**Determination of the biaxial strain in the (0001) plane required for a target minimum direct gap in ZnGeN2 (R-3m)**

The biaxial strain in the (0001) plane at which the minimum direct gap of ZnGeN2 (R-3m) reaches 1.236 eV, within 0.010 eV, was determined from WC calculations performed with Elk 10.4.9. The crystal structures had been relaxed beforehand with PBEsol. Only the settings -3.6, -2.4, -1.2 and 0 % could be sampled in the calculations.

The first calculation, performed at 0 %, yielded 1.016 eV. The first run was performed at an end of the range of settings and fell short of the target. The remaining candidates therefore lay on one side only, and the calculation was repeated with −2.4 %, giving 1.163 eV.

The target is reached at about −3.6 % according to a straight line through the last two results. At −3.6 %, the closest available setting, 1.241 eV was found. This result agrees with the target within the tolerance, so that no further runs were required.

For reference, the runs discussed above are tabulated below in the order in which they were made.

\begin{tabular}{lr}
\hline
strain (\%) & minimum direct gap (eV) \\
\hline
0 & 1.016 \\
-2.4 & 1.163 \\
-3.6 & 1.241 \\
\hline
\end{tabular}